Searching crystals that contain tin for a chosen longitudinal speed of sound

This search goes through 8 crystals that contain tin to find a longitudinal speed of sound of 6.287 km/s, within 0.050 km/s. One candidate is calculated at a time, using r2SCAN+D3(BJ) in VASP. The table below gives the mean atomic mass of each candidate, known in advance.

| candidate | structure | mean atomic mass (u) |
|---|---|---|
| Si2SnC | I-42d | 46.7 |
| SnC | zinc blende | 65.4 |
| BaCaSn2O6 | Fm-3m | 51.1 |
| SrSnO3 | cubic perovskite | 50.9 |
| CaSnO3 | cubic perovskite | 41.4 |
| MgSnAs2 | I-42d | 73.2 |
| Si4GeSnC2 | I-4 | 41.0 |
| BaSnO3 | cubic perovskite | 60.8 |

Previous results for crystals that contain tin suggest a link: a higher mean atomic mass mostly comes with a lower longitudinal speed of sound. The choice of candidates follows this.

The first calculation, for Si4GeSnC2, gives 7.603 km/s. Too high. The search moves to a higher mean atomic mass and takes BaSnO3 (60.8 u). Its result is 6.554 km/s. Joining the last two results by a straight line suggests a mean atomic mass of about 65.8 u. SnC, at 65.4 u, is the nearest remaining candidate and gives 6.280 km/s. The result meets the target value 6.287 km/s. This crystal is the one sought, found after three runs.